Calculations with r2SCAN in the unnamed code are used to find, among 11 crystals of three elements, one whose mean nearest-neighbour distance equals 1.9713 Å within 0.0400 Å. One candidate is calculated at a time. For every candidate, the mean atomic mass is available in advance, as shown here.

| candidate | structure | mean atomic mass (u) |
|---|---|---|
| CdAgN | P6_3/mmc | 78.10 |
| ZrTiSi | P4/nmm | 55.73 |
| GaInN2 | P4/mmm | 53.14 |
| Ba2SrS3 | Immm | 76.41 |
| Sc2GeTe4 | I-4m2 | 96.13 |
| Zr2CN | Pmmn | 52.12 |
| Si2N2O | Imm2 | 20.04 |
| WMo2S9 | P-3m1 | 55.36 |
| ScInO3 | R-3c | 41.55 |
| ZnCuO2 | P-4m2 | 40.23 |
| CaLiGa | P-6m2 | 38.91 |

For crystals of three elements, earlier results indicate that mean atomic mass and mean nearest-neighbour distance mostly rise together. Candidates with a higher mean atomic mass are therefore expected to have a larger mean nearest-neighbour distance.

The first calculation, for GaInN2, yields 2.2324 Å. To bring the result down, a crystal with a lower mean atomic mass is chosen, namely ZnCuO2 at 40.23 u, and it yields 1.9569 Å. With this result the target of 1.9713 Å is met within the tolerance, and this crystal is therefore the answer.